The task is to find, among 11 crystals that contain tungsten, a crystal with a formation energy of -2.090 eV/atom, to within 0.090 eV/atom, calculating one candidate at a time with WC in Quantum ESPRESSO. From earlier calculations we already know the mean nearest-neighbour distance of each candidate, which is listed here:

| candidate | mean nearest-neighbour distance (Å) |
|---|---|
| ZrWSi (P3m1) | 2.55 |
| WMoO6 (P4mm) | 1.81 |
| WSi2 (P6_222) | 2.57 |
| WMoSi3Ge (Amm2) | 2.61 |
| WC (wurtzite) | 1.98 |
| Na4WMoO8 (F-43m) | 1.96 |
| TaWCN (P-6m2) | 2.19 |
| VWN (P4/nmm) | 2.10 |
| WSi2 (I4/mmm) | 2.60 |
| WO3 (P4/nmm) | 1.83 |
| ZrWC (P3m1) | 2.18 |

Among earlier results for crystals that contain tungsten, those with a larger mean nearest-neighbour distance mostly have a higher formation energy, so that is what guides the choice here.

Our first pick is WSi2 (P6_222). It comes out at -0.341 eV/atom.

We're above the target, so we pick Na4WMoO8, whose mean nearest-neighbour distance of 1.96 Å is smaller. That gives -2.108 eV/atom.

So this is the crystal we were looking for.